### Finding the biaxial strain in its plane that gives In2BrCl (single layer) a desired effective hole mass

We ask at which biaxial strain in its plane the effective hole mass of In2BrCl (single layer) reaches 0.436 mₑ, within 0.006 mₑ, and answer this with PBEsol calculations in Quantum ESPRESSO. Runs are available at 0, +1, +2 and +3 % and at no other settings.

A first run at 0 % returns 0.550 mₑ. Because the first run was already at a limit of the range and came out too high, the remaining choices all fall on one side. +1 % was next in line and produced 0.493 mₑ. Following a straight line through the two most recent runs, we expect the target around +2.0 %. At +2 %, the nearest available setting, we obtain 0.455 mₑ. Since the previous step had not gone far enough, we moved further in the same direction, to +3 %, which gives 0.434 mₑ. That result lies within the tolerance, and no further runs were needed. The search took four runs in total. If we interpolate between the calculated points, a value of exactly 0.436 mₑ corresponds to about +2.90 %.